Among 10 crystals that contain selenium, we want the one that reaches a density of 5.93 g/cm³, within 0.10 g/cm³. We compute the density with PET-OMat-S in UPET, one crystal after another. We start with what we have, the mean atomic mass of every candidate:

| candidate | mean atomic mass (u) |
|---|---|
| Pb6Te3Se2S (Pmm2) | 151 |
| CdNiSe2 (R3m) | 82 |
| TiZnCu2Se2S2 (C2) | 58 |
| Hg2SeS (Pmn2_1) | 128 |
| Sr2FeWSe6 (Fm-3m) | 89 |
| CsTaSe3 (P6_3mc) | 110 |
| Rb2HfCdSe4 (P-6m2) | 97 |
| SrCd3Se4 (Pm-3m) | 93 |
| Ga2Se2S (Imm2) | 66 |
| SrSn2PbSe6 (P4/mmm) | 101 |

Among crystals that contain selenium, a higher mean atomic mass mostly goes with a higher density, judging by earlier results. That guides our choice here. First up is TiZnCu2Se2S2. It comes out at 4.62 g/cm³. The result is below the target, so we go for a higher mean atomic mass. With Sr2FeWSe6, at 89 u, we get 5.89 g/cm³. That is the one we want, so we stop the search after two runs.